The thickness of a hydrogen-capped film with (111) faces at which C (diamond) reaches a given band gap

The question here is what thickness of a hydrogen-capped film with (111) faces brings the band gap of C (diamond) to 2.90 eV, within 0.01 eV. Runs with PBEsol in FLEUR are used to find it. The data set contains runs for 6.2, 8.2, 10.3 and 12.3 Å, and for no other settings.

The search starts at 8.2 Å, where the result is 2.96 eV.
That is too high, but one result alone does not tell which way to move. So the next run is at 10.3 Å, which gives 2.93 eV.
Since the last step did not go far enough, 12.3 Å is tried next, and it gives 2.90 eV.
Since this falls within the tolerance, the search is complete.

The table below lists all of the runs described above, in the order in which they were made.

\begin{tabular}{lr}
\hline
thickness (Å) & band gap (eV) \\
\hline
8.2 & 2.96 \\
10.3 & 2.93 \\
12.3 & 2.90 \\
\hline
\end{tabular}